We have 10 crystals that contain indium and want the one whose maximum zone-centre phonon frequency without LO shift is 201.56 cm⁻¹, give or take 20.00 cm⁻¹. Using PET-OMAD-S in UPET, we compute the maximum zone-centre phonon frequency without LO shift candidate by candidate.

From earlier calculations we already know the mean nearest-neighbour distance of each candidate:

```
candidate,structure,mean nearest-neighbour distance (Å)
AlIn2P3,P-3m1,2.6221
InAlN2,P3m1,1.9802
GaIn3As3N,Pmm2,2.4153
GaIn2Sb3,Imm2,2.7081
GaInN2,R-3m,2.1890
HfInAu2,Heusler,2.8967
AlIn2Sb2P,Imm2,2.6221
Sc4GaInN6,Cm,2.1909
Al2In6AsP7,P3m1,2.4811
InAgS2,P3m1,2.4457
```

Earlier results give a guide for crystals that contain indium: when the mean nearest-neighbour distance is larger, the maximum zone-centre phonon frequency without LO shift is mostly lower. Our first calculation, for HfInAu2, gives 130.53 cm⁻¹. The value is too low. Going to a smaller mean nearest-neighbour distance, the next candidate is AlIn2P3 at 2.6221 Å, giving 256.34 cm⁻¹. Going by a straight line through the last two points, a mean nearest-neighbour distance of about 2.7417 Å should hit the target. The nearest candidate left is GaIn2Sb3 (2.7081 Å), giving 201.13 cm⁻¹. So this is the crystal we wanted, and the search ends here.